Locating the biaxial strain in the (001) plane at which SiF4 (C2/c) attains a prescribed density

For SiF4 (C2/c), the aim is to find the biaxial strain in the (001) plane at which the density comes to 2.23 g/cm³ within 0.01 g/cm³. Calculations with HSE06+D3, carried out in VASP, settle the matter. It should be kept in mind that the available settings are restricted to -1, 0, +1 and +2 %, and no calculation can be performed between or beyond them.

Starting at 0 %, one obtains 2.29 g/cm³. It is known that stretching a crystal usually lowers its density. With the current value too high, this fixes the side on which the search must continue, and the run with +1 % returned 2.26 g/cm³. On a linear estimate based on the last two runs the target lies at roughly +2.0 %. Of the settings available, +2 % comes closest, and there the result is 2.23 g/cm³. With this value inside the tolerance, the search comes to an end.